This search seeks the biaxial strain in the (0001) plane for which WMoN2 (P-3m1) has a Fermi velocity of 7.305 ×10⁵ m/s, with a tolerance of 0.020 ×10⁵ m/s. Each run is a PBE calculation performed in FLEUR. The crystal structures used in these calculations had previously been relaxed with PBEsol. Calculations are available only at the following settings: 0, +1.2, +2.4 and +3.6 %.

The first run, at 0 %, gives 7.384 ×10⁵ m/s. The initial calculation was made at an extreme setting and produced a value above the target. This leaves only settings on one side, and the search proceeds to +1.2 %, for which the result is 7.295 ×10⁵ m/s.

This agrees with the target of 7.305 ×10⁵ m/s within the tolerance, and the search ends after two runs. Exactly 7.305 ×10⁵ m/s would, by interpolation between the runs, correspond to a setting of about +1.07 %.